# Ba2TiTaO6 (P4/mmm): finding the biaxial strain in the (100) plane that gives the wanted density

At which biaxial strain in the (100) plane does the density of Ba2TiTaO6 (P4/mmm) come to 7.132 g/cm³, within 0.020 g/cm³? We run PBE calculations in VASP to find out. We restrict the search to -2, -1, 0, +1 and +2 %, since the setup allows runs at these settings only.

Our first run uses 0 % and returns 7.334 g/cm³. The result so far is too high. Since stretching a crystal usually lowers its density, the search moves to +2 %, which gives 7.129 g/cm³.

That meets the tolerance, and the search for 7.132 g/cm³ ends here. If we interpolate between the runs, exactly 7.132 g/cm³ falls at about +1.97 %.